## Finding the strain along [010] under uniaxial stress that gives TaNbP2 (Imm2) the volume per atom we want

Our task is to find the strain along [010] under uniaxial stress at which TaNbP2 (Imm2) has a volume per atom of 16.10 Å³, within 0.01 Å³. We shall do this by running r2SCAN calculations in VASP 6.6.1. Only the following settings are available for the runs: 0, +1.5, +3 and +4.5 %.

The first run, at 0 %, gives 15.84 Å³. At the moment the value is too low. It helps to recall that stretching a crystal usually gives it more volume. Following this, we choose +1.5 %, and the result is 15.93 Å³. Fitting a straight line to the last two runs puts the target at about +4.3 %. Running at the nearest available setting, +4.5 %, we obtain 16.10 Å³. This lies within the tolerance, so the search is finished after three runs.